The aim is to find, among 14 point defects in crystals that contain manganese, a crystal whose defect formation energy is 3.440 eV, to within 0.100 eV. Candidates are calculated one after the other using PBE in VASP 6.6.1.

Here are the candidates together with their outward shift of the neighbours, as found in earlier calculations.

| candidate | crystal structure | defect | mean outward shift of neighbours (Å) |
|---|---|---|---|
| Ti2MnNiO6 | R3 | Ti vacancy (3-fold site), cell of 39 atoms | 0.3 |
| Sc2MnSe4 | spinel | Se vacancy, cell of 27 atoms | 0.8 |
| Mg4MnO5 | R-3m | Mg vacancy (site 1 of 2), cell of 39 atoms | 0.2 |
| Mg2Mn2N | P4/mmm | Mn vacancy (10-fold site), cell of 29 atoms | 0.0 |
| Mn2ZnSe4 | spinel | Zn vacancy, cell of 27 atoms | 0.0 |
| MnZn | CsCl type | Zn vacancy, cell of 31 atoms | -0.1 |
| MnZn3 | P4/mmm | Zn vacancy (site 2 of 2), cell of 31 atoms | 0.0 |
| MnGa2O4 | spinel | Mn vacancy, cell of 27 atoms | 0.1 |
| MnPd | CsCl type | Pd vacancy, cell of 31 atoms | -0.1 |
| MnS | I-4m2 | S vacancy, +2% biaxial strain in the (001) plane, cell of 31 atoms | -0.4 |
| MnAlAu2 | Heusler | Au vacancy, cell of 31 atoms | -0.1 |
| Mn2CoCuSb2 | R3m | Co vacancy, cell of 23 atoms | 0.0 |
| MgTi2MnO6 | R3 | Mg vacancy, cell of 39 atoms | 0.2 |
| Mg3MnTe4 | P-4m2 | Mn vacancy, cell of 31 atoms | 0.0 |

Earlier results for point defects in crystals that contain manganese show that those with a larger outward shift of the neighbours mostly have a higher defect formation energy, which helps guide the choice. The first candidate is the Co vacancy in Mn2CoCuSb2, and its defect formation energy comes out as 0.899 eV. That is below the target. Next comes the Mg vacancy in Mg4MnO5, with a larger outward shift of the neighbours of 0.2 Å, and it gives 3.528 eV. This crystal is within the tolerance, and the search is complete.